Suppose we want the band gap of Y2Sc2Al3N7 (R-3m) to be 0.43 eV, give or take 0.01 eV. What biaxial strain in the (0001) plane is needed? Calculations with PBE, using Quantum ESPRESSO, will tell us. Runs are possible at 0, +1.2, +2.4 and +3.6 %, and at no other settings in between or beyond these.

The first run, at 0 %, gives 0.37 eV.

As the first run was made at an end of the range and fell short, there is just one direction left to explore. Trying +1.2 % gives 0.41 eV.

The last step went the right way but not far enough, so we go further, to +2.4 %. This gives 0.43 eV.

This is near enough to 0.43 eV, so we stop after three runs.